Find, among 13 crystals that contain nitrogen, one with a shear modulus of 63.9 GPa within 4.0 GPa. Each candidate is calculated in turn with PW91 in SIESTA 5.4.2. Below, formation energy for each candidate, taken from earlier calculations.

| candidate | formation energy (eV/atom) |
|---|---|
| NbMoN2 (P-6m2) | −0.854 |
| K10IN3 (P-6m2) | −0.012 |
| Al3P2N (I-4m2) | −0.747 |
| ZnGeN2 (R3m) | −0.209 |
| ScInN2 (P4/mmm) | −0.965 |
| YAlIn2N4 (Cmmm) | −0.714 |
| Sc2InN3 (I4/mmm) | −1.429 |
| MgGeN2 (P3m1) | −0.500 |
| ScV2BrN2 (P-6m2) | −1.190 |
| MgZn2N2 (P-3m1) | −0.413 |
| Sc2InN3 (P-3m1) | −1.397 |
| YGaN2 (P-4m2) | −1.029 |
| YSc2N3 (I4/mmm) | −2.123 |

Earlier results for crystals that contain nitrogen show formation energy and shear modulus mostly moving in opposite directions: a higher formation energy, a lower shear modulus. The next candidate is chosen accordingly.

The search begins with Sc2InN3 (P-3m1), giving 113.4 GPa. To bring the value down, we choose a higher formation energy. YAlIn2N4 has −0.714 eV/atom and gives 89.7 GPa. This is too high, so a crystal with a higher formation energy comes next: MgGeN2, with a formation energy of −0.500 eV/atom. It gives 65.0 GPa. This crystal meets the tolerance and ends the search.